Setting the density of TiTaNbCo9 (P4mm) by adjusting the biaxial strain in the (001) plane

Question: at which biaxial strain in the (001) plane does the density of TiTaNbCo9 (P4mm) reach 10.01 g/cm³, within 0.02 g/cm³? Calculations with PW91 in SIESTA answer it. We can run at -2, -1, 0, +1 and +2 % only.

The search starts at 0 %, which gives 10.05 g/cm³.

Stretching a crystal usually lowers its density. With the current value too high, the next setting is +1 %, which yields 9.95 g/cm³. The target of 10.01 g/cm³ falls between the results for 0 % and +1 %, and neither is close enough. The best available is 0 %, with 10.05 g/cm³. Interpolating linearly between the two gives about +0.4 %.